Here the task is to pick, out of 12 crystals of space group Cm, one whose formation energy is -1.8473 eV/atom, within 0.0700 eV/atom. Each candidate is run separately with vdW-DF-C09 in SIESTA.

From earlier calculations, the volume per atom of each candidate is already known:

```
candidate   volume per atom (Å³)
Al2GaInO6                  10.90
Zr4Hf4C3N5                 12.04
MgZnCd2Te4                 32.94
YBi2SbS6                   24.90
MgZnCd2Se4                 26.65
YAl3N4                     12.33
Hf2TeSe2S                  24.97
CuAgSi4P6                  18.83
InSbTe2S                   28.36
AlGaIn3N5                  13.78
MgZnCd2S4                  23.19
Mg2SeS                     24.82
```

The choice is guided by a trend seen in earlier results for crystals of space group Cm: a larger volume per atom mostly goes with a higher formation energy.

Starting with MgZnCd2Se4, the result is -0.7243 eV/atom.

That is too high, so a crystal with a smaller volume per atom comes next: YAl3N4, whose volume per atom is 12.33 Å³. It gives -1.5840 eV/atom.

With the last result too high, Al2GaInO6 follows (volume per atom 10.90 Å³, which is smaller), and it gives -2.4904 eV/atom.

Drawing a straight line through the last two points, the target sits near a volume per atom of 11.91 Å³. The closest remaining candidate is Zr4Hf4C3N5 at 12.04 Å³, which gives -1.8543 eV/atom.

With that, the search is over, since this crystal meets the target within tolerance.